At which strain along [100] under uniaxial stress does the volume per atom of Re3B (Cmcm) reach 12.533 Å³, within 0.005 Å³? We answer this with calculations using PBE in VASP. For this question, the runs are limited to -2.4, -1.6, -0.8 and 0 %. Other settings cannot be computed here.

We start at -2.4 % and get 12.423 Å³.
The value so far is too low. Since stretching a crystal usually gives it more volume, the next run uses -1.6 %, and it gives 12.460 Å³.
Following a straight line through the last two runs, the target should be at about -0.02 %. So we try 0 %, the nearest available setting, and get 12.532 Å³.
This result is within the tolerance, and we are done after three runs.

The table below lists every run described above, in the order in which it was made.

| strain (%) | volume per atom (Å³) |
|---|---|
| -2.4 | 12.423 |
| -1.6 | 12.460 |
| 0 | 12.532 |